Which of 11 crystals of four elements has a minimum direct gap of 1.9 eV, within 0.1 eV? The candidates are calculated one by one with PBE in VASP 6.6.1. Earlier calculations provide the mean nearest-neighbour distance for each candidate, as given in the following table.

| candidate | mean nearest-neighbour distance (Å) |
|---|---|
| Ca3ZrSn2O9 (Cmmm) | 2.15 |
| CaCdSn6S8 (P-42m) | 2.73 |
| Y6TaNbO14 (C2/m) | 2.10 |
| MgNb2Pb3O9 (P-3m1) | 2.13 |
| AlSb2AsP2 (P3m1) | 2.53 |
| Zn3Cd3Te4Se2 (P3m1) | 2.65 |
| Rb6AlInO6 (Cm) | 2.30 |
| Mg3Zn2CdSe6 (P3m1) | 2.55 |
| Cs2SnPbI6 (P4/mmm) | 3.42 |
| NaLiIr2O4 (P2/m) | 2.16 |
| Al2Ga2AsP3 (Cm) | 2.39 |

Among crystals of four elements, a larger mean nearest-neighbour distance has mostly gone with a smaller minimum direct gap in earlier results, and the search makes use of this.

1. The first crystal calculated is Ca3ZrSn2O9, with the result 2.7 eV.
2. As the value exceeds the target, the next candidate is chosen with a larger mean nearest-neighbour distance. This is AlSb2AsP2 (2.53 Å), which yields 0.7 eV.
3. A straight line through the last two results puts the target at a mean nearest-neighbour distance of about 2.30 Å. Of the remaining candidates, Rb6AlInO6 comes nearest (2.30 Å), and it gives 1.9 eV.

This identifies the crystal sought, after three runs.